We seek, among 15 crystals that contain selenium, one with a density of 7.535 g/cm³ (tolerance 0.200 g/cm³). Candidates are calculated one by one with SevenNet-0 in SevenNet 0.13.0. Known values of mean atomic mass for the candidates:

| candidate | structure | mean atomic mass (u) |
|---|---|---|
| CdPb5Se6 | C2/m | 135 |
| HgSe | wurtzite | 140 |
| ZnCdTeSe | R3m | 96 |
| NaInSe | P4/mmm | 72 |
| MgZn2Se3 | Pmm2 | 65 |
| GeSn2Te2Se | P2_1/m | 107 |
| CdPtSe2 | P-3m1 | 116 |
| P2TeSe | R-3m | 67 |
| La4TeSeO4 | P2/m | 83 |
| CuSbSe2 | R3m | 86 |
| CsNbSe3 | cubic perovskite | 93 |
| Li2Ga2Se3S | C2 | 53 |
| Zn3CdSe4 | Pm | 78 |
| Pb2SeS | P4/mmm | 131 |
| CaInAsSe | R3m | 77 |

We are guided by earlier results for crystals that contain selenium: where the mean atomic mass is higher, the density is mostly higher as well. Candidate 1 is CdPb5Se6, with a density of 7.754 g/cm³. Too high, so Pb2SeS is tried next, with its lower mean atomic mass of 131 u. Result: 7.635 g/cm³. This crystal therefore meets the requirement, which ends the search.